Calculations with PBE0@PBE in GPAW were used to find the biaxial strain in the (0001) plane giving SiC3 (R3m) a minimum direct gap of 4.766 eV, within 0.009 eV. Before these calculations, the structures had been relaxed with PBEsol. The set of settings was fixed in advance at -0.75, 0, +0.75 and +1.5 %, so runs could be made at these values only.

At 0 %, the first run gave 4.846 eV. The result exceeded the target, but a single run gave no direction. A second run at +0.75 % gave 4.902 eV. The last two runs, joined by a straight line, met the target near -1.07 %. The next run used -0.75 %, as near as was available, and gave 4.768 eV. The result fell within the tolerance, and no further runs were needed.